The problem is to find the strain along [100] under uniaxial stress at which the transverse strain of SiO2 (rutile) reaches −0.205 %, within 0.040 %. Calculations with PBE in Quantum ESPRESSO are used to answer it. Calculations are available only at the following settings: -1.6, -0.8, +0.8 and +1.6 %.

At −0.8 %, the initial run gives 0.206 %.

As the value found so far is too high and a crystal that is stretched in one direction usually shrinks across it, the search continues with +0.8 %. The result at this setting is −0.202 %.

This lies within the tolerance of the target, and the search ends here after two runs.